Screening crystals of space group R3 that contain chlorine for a given effective electron mass

The aim is to find which of 8 crystals of space group R3 that contain chlorine has an effective electron mass of 0.239 mₑ, within 0.020 mₑ. The effective electron mass is calculated for one candidate at a time with PBEsol in VASP.

From earlier calculations, the band gap of each candidate is known. The values are given in the following table.

| candidate | band gap (eV) |
|---|---|
| MnIn2CdCl6 | 1.745 |
| Ag3SCl | 0.652 |
| MnCdAu2Cl6 | 1.157 |
| MnCdAg2Cl6 | 1.377 |
| MnCdCu2Cl6 | 1.481 |
| Hg2Ge2N3Cl3 | 0.305 |
| Zn2Ge2N3Cl3 | 1.289 |
| Mg2Ge2N3Cl3 | 1.835 |

For crystals of space group R3 that contain chlorine, earlier results indicate that the effective electron mass is mostly larger when the band gap is larger. This rule guided the next choice.

The first candidate is MnCdCu2Cl6, with an effective electron mass of 0.602 mₑ. The value exceeds the target. Next is MnCdAu2Cl6, whose band gap is smaller, at 1.157 eV. The result is 0.385 mₑ. Because the result is too high, Ag3SCl is calculated next, as its band gap of 0.652 eV is smaller. It gives 0.235 mₑ. Ag3SCl meets the target with 0.235 mₑ.